**A target density: choosing among crystals of space group Pm**

To find which of 12 crystals of space group Pm has a density of 9.0 g/cm³, within 0.2 g/cm³, we run rSCAN calculations in VASP on one candidate at a time. Each candidate's mean atomic mass is already available:

```
candidate      mean atomic mass (u)
Mg4Te2SeS                        58
ScAlGa2N4                        33
Al5CuPt2                         74
Ti2SnPb3O9                       65
Al2GaInN4                        37
Ni2PtIrSi2Ge2                    88
NiCu2Sn                          76
Ga3In2Sb3N8                      57
Nb2SnPb3O9                       71
ScAlGaInN4                       39
Ni2PdPtSi2Ge2                    78
Al5Co2Cu                         40
```

Earlier results for crystals of space group Pm show that those with a higher mean atomic mass mostly have a higher density. We use this to guide the choice.

1. First comes Ti2SnPb3O9: 8.3 g/cm³.
2. This lies below the target. A crystal with a higher mean atomic mass comes next, namely Nb2SnPb3O9 (71 u), and the result is 7.6 g/cm³.
3. Against the rule of thumb, Nb2SnPb3O9 took us away from the target. The mean atomic mass alone does not decide the result, so the search goes on. Since the value is too low, the next candidate has a higher mean atomic mass: Ni2PdPtSi2Ge2 with 78 u, giving 9.1 g/cm³.

So this is the crystal we wanted, found after three runs.